The aim is to locate the pressure for which the mean nearest-neighbour distance of BaPbSO2 (P4/mmm) comes to 2.456 Å within 0.002 Å, using PBE in VASP. The calculations can only be done at 0, 1.5, 3 and 4.5 GPa, not at values in between.

The first run, at 0 GPa, gives 2.486 Å. At this point the result is too high. We know that pressure usually brings the atoms closer together, so the search moves to 1.5 GPa, and that run gives 2.470 Å. A straight line through the last two runs reaches the target at about 2.8 GPa. The nearest available setting is 3 GPa, which gives 2.455 Å. That falls within the tolerance, so no further runs are needed.